The shear strain between [100] and [010] required for CoNi3Si2 (Pmc2_1) to have a mean nearest-neighbour distance of 2.258 Å, within a tolerance of 0.001 Å, is found through a series of LDA calculations in VASP. Calculations are available only at the settings 0, +1.5, +3 and +4.5 %.

The search begins at 0 %, where the result is 2.269 Å. The value from the first run, made at the end of the available range, is too high. The search accordingly moves to the settings that remain on one side, beginning with +1.5 %, which gives 2.264 Å.

The last two runs, joined by a straight line, point to roughly +3.3 %. At +3 %, the closest setting that can be used, the result is 2.258 Å. The result therefore matches the target of 2.258 Å within the tolerance, and no further runs are needed.